Biaxial strain in the (001) plane and the minimum direct gap of Rb2MgZnF6 (P4/mmm)

This entry tracks a search over biaxial strain in the (001) plane for Rb2MgZnF6 (P4/mmm). The target is a minimum direct gap of 5.77 eV within 0.01 eV, and each run uses PBEsol in Quantum ESPRESSO 7.5. Only -0.75, 0, +0.75 and +1.5 % are available as settings for the runs.

Run 1, at 0 %, comes out at 5.85 eV. That is too high, and one run does not show which way to move, so a second run goes at +0.75 %. It gives 5.81 eV. The target should fall at about +1.50 %, going by a straight line through the last two runs. +1.5 % is the nearest available choice and gives 5.77 eV. That is within tolerance, so the search stops here.